The search concerns which of 14 crystals of space group R-3m has a formation energy of -1.33 eV/atom to within 0.10 eV/atom. Candidates are evaluated one by one using MACE-MPA-0 in MACE. The following table lists the candidates together with their mean nearest-neighbour distance, taken from earlier calculations.

| candidate | mean nearest-neighbour distance (Å) |
|---|---|
| GeSnO2 | 2.44 |
| Al2Ga3Co5 | 2.47 |
| MnNi | 2.52 |
| Mg2ZnAg3 | 2.80 |
| K2ZrB2O6 | 1.72 |
| Sc5Al2N7 | 2.18 |
| Zn2Al3GaO8 | 1.95 |
| YbZnS2 | 2.65 |
| LaTlS2 | 3.01 |
| Hf3C2 | 2.26 |
| Zr3TiN4 | 2.25 |
| Mg2PBr | 2.70 |
| FeCu4 | 2.56 |
| Hf2Ta3N5 | 2.22 |

Candidates are selected on the basis that, for crystals of space group R-3m, earlier results mostly link a larger mean nearest-neighbour distance with a higher formation energy.

1. Calculation of the first candidate, Hf3C2, gives -0.86 eV/atom.
2. Since this result is too high, a crystal with a smaller mean nearest-neighbour distance is selected next: Sc5Al2N7, with 2.18 Å, which gives -1.71 eV/atom.
3. From a straight line through the two most recent results, a mean nearest-neighbour distance of about 2.22 Å is expected to meet the target. Hf2Ta3N5 (2.22 Å) comes closest among those left and gives -1.30 eV/atom.

The target of -1.33 eV/atom is thus met by this crystal, and no further candidates were examined.